At which pressure does the volume per atom of AlB3N4 (Imm2) reach 10.03 Å³, within 0.06 Å³? We answer this with r2SCAN+D3(BJ) calculations in VASP. The search is limited to 0, 1.5, 3, 4.5 and 6 GPa. Runs at other settings are not possible.

Starting at 1.5 GPa yields 9.66 Å³. The current value is too low, and pressure lowers the volume per atom. We therefore try 0 GPa and get 10.06 Å³. That matches 10.03 Å³ within the tolerance, and the search is done.